A search over the biaxial strain in the (001) plane for a wanted volume per atom of SiO2 (I-42d)

Target: a volume per atom of 15.52 Å³ for SiO2 (I-42d), within 0.04 Å³, reached by adjusting the biaxial strain in the (001) plane. Method: r2SCAN, in VASP 6.6.1. Calculations are available only at the following settings: 0, +0.75, +1.5 and +2.25 %.

Run 1 is made at 0 %. It gives 15.03 Å³. Because stretching a crystal usually gives it more volume, a result that is too low tells us which side to search next. The protocol takes +0.75 % and obtains 15.23 Å³.

From the last two results a linear estimate of +1.84 % follows. The nearest available setting to this is +1.5 %, which gives 15.42 Å³. The direction was right and the step too short, so +2.25 % is tried next and yields 15.60 Å³. No available setting meets the target. The neighbouring settings +1.5 % and +2.25 % give results on either side of 15.52 Å³, yet both fall outside the tolerance. Of the two, +2.25 % comes closest at 15.60 Å³, and linear interpolation places the target at about +1.92 %.